We search 10 crystals of two elements for a mean nearest-neighbour distance of 2.54 Å, within 0.05 Å, using WC calculations in Quantum ESPRESSO, one candidate after another.

The mean atomic mass of each candidate is already known and is listed below:

<table>
<tr><th>candidate</th><th>mean atomic mass (u)</th></tr>
<tr><td>MgSe (zinc blende)</td><td>51.64</td></tr>
<tr><td>LiAu (NiAs type)</td><td>101.95</td></tr>
<tr><td>YS (rock salt)</td><td>60.48</td></tr>
<tr><td>SiSe2 (Pa-3)</td><td>62.01</td></tr>
<tr><td>CsF (rock salt)</td><td>75.95</td></tr>
<tr><td>CO2 (Fd-3m)</td><td>14.67</td></tr>
<tr><td>SiO2 (Ama2)</td><td>20.03</td></tr>
<tr><td>Cs2O (R-3m)</td><td>93.94</td></tr>
<tr><td>WC (rock salt)</td><td>97.93</td></tr>
<tr><td>YTl3 (Cu3Au type)</td><td>175.51</td></tr>
</table>

The choice is guided by earlier results for crystals of two elements, where a larger mean nearest-neighbour distance is mostly found together with a higher mean atomic mass.

1. As a first candidate, SiO2 gives 1.62 Å.
2. Too low. A higher mean atomic mass is needed, so Cs2O (93.94 u) is next, giving 2.81 Å.
3. From a linear estimate based on the last two results, the target lies near a mean atomic mass of 77.17 u. We take CsF (75.95 u) and get 2.98 Å.
4. For CsF, the value moved the wrong way. The mean atomic mass alone does not decide the outcome, so we keep going. With the value above the target, MgSe is chosen for its lower mean atomic mass of 51.64 u. It yields 2.57 Å.

Since the result lies within the tolerance, the search is over and this crystal is the one sought.